## Searching among crystals that contain aluminium for a given volume per atom

Our task is to find, among 9 crystals that contain aluminium, a crystal whose volume per atom is 43.69 Å³, within 0.50 Å³. Each candidate is calculated in turn with PBE, using VASP 6.6.1.

Before any calculation, we already know the mean atomic mass of each candidate, as listed below.

```
candidate    structure  mean atomic mass (u)
AlC3         ReO3 type                 15.75
AlMo3H           Pm-3m                 63.17
Ba2Al      cubic Laves                100.55
Al4GaRu2          Cmmm                 54.26
Al3N2            Pm-3m                 21.79
Li2AlO2           Amm2                 14.57
TiAl2N3           P3m1                 23.98
LuAlAs2           R-3m                 87.95
Al2C3            P-3m1                 18.00
```

Among crystals that contain aluminium, a higher mean atomic mass has mostly gone together with a larger volume per atom in earlier results, and this guides our choice. The first candidate is AlMo3H, and its volume per atom comes out as 19.11 Å³. The result is below the target. We therefore try Ba2Al, with a higher mean atomic mass of 100.55 u, and obtain 43.48 Å³. That is close enough to the target of 43.69 Å³, so this crystal is our answer.